Question: which biaxial strain in the (0001) plane brings the strain normal to the plane of Cu (hcp) to -0.480 %, within 0.100 %? We use PBEsol calculations in VASP to find out. Pick the setting from this list: -1.6, -0.8, +0.8 and +1.6 %. Other values cannot be run.

We start at -1.6 %. The result is 1.149 %. The value so far is too high. Since a crystal that is stretched in a plane usually gets thinner across it, we move to +0.8 %. It gives -0.529 %. This is within the tolerance, so the search ends.